Which of the crystals of space group Amm2 comes closest to the target density

Using r2SCAN+SOC in the unnamed plane-wave code, we searched among 13 crystals of space group Amm2 for one whose density is 4.6 g/cm³, allowing a deviation of 0.3 g/cm³, and calculated the candidates one by one.

The mean atomic mass of every candidate is already known and is listed in the table below.

```json
[
  {"candidate": "Ba2Na3SrP3", "mean atomic mass (u)": 58.2},
  {"candidate": "Ti2TaPd3Ge3", "mean atomic mass (u)": 90.4},
  {"candidate": "CrWSi2Ge2", "mean atomic mass (u)": 72.9},
  {"candidate": "W2SiGe3", "mean atomic mass (u)": 102.3},
  {"candidate": "TaWSi2Ge2", "mean atomic mass (u)": 94.4},
  {"candidate": "MgSiSnO5", "mean atomic mass (u)": 31.4},
  {"candidate": "Zr3Ta5N8", "mean atomic mass (u)": 80.7},
  {"candidate": "TiAl4Mo", "mean atomic mass (u)": 42.0},
  {"candidate": "Ti2Pd3WGe3", "mean atomic mass (u)": 90.7},
  {"candidate": "ZrW2MoN2", "mean atomic mass (u)": 97.1},
  {"candidate": "ZrTiW2N2", "mean atomic mass (u)": 89.1},
  {"candidate": "Zr2TeSe", "mean atomic mass (u)": 97.3},
  {"candidate": "BaNa3Sr2P3", "mean atomic mass (u)": 52.7}
]
```

Since earlier work on crystals of space group Amm2 found that a higher mean atomic mass usually accompanies a higher density, the candidates were chosen with this in mind.

The search opened with Zr3Ta5N8, which gave 12.1 g/cm³.

With the value above the target, we moved to MgSiSnO5, whose mean atomic mass of 31.4 u is lower, and found 4.7 g/cm³.

That matches the target of 4.6 g/cm³, and the search was complete.